## Finding the right biaxial strain in its plane for a chosen mean nearest-neighbour distance in NbReMo2S8 (single layer)

The goal is a mean nearest-neighbour distance of 2.4023 Å for NbReMo2S8 (single layer), give or take 0.0010 Å. The question is what biaxial strain in its plane gets there. We use PBEsol calculations in GPAW 26.7.0 to find out. Runs were possible at a fixed set of settings only. These were 0, +1, +2 and +3 %.

The search begins at +1 %, with a result of 2.3955 Å. The search tries +3 % next and gets 2.4092 Å. The reason for this choice is simple. The value was too low, and stretching a crystal usually moves its atoms apart.

A linear estimate puts the target at roughly +2.0 %. We try +2 %, the nearest setting, and get 2.4022 Å. This is close enough to the target of 2.4023 Å. The search stops after three runs.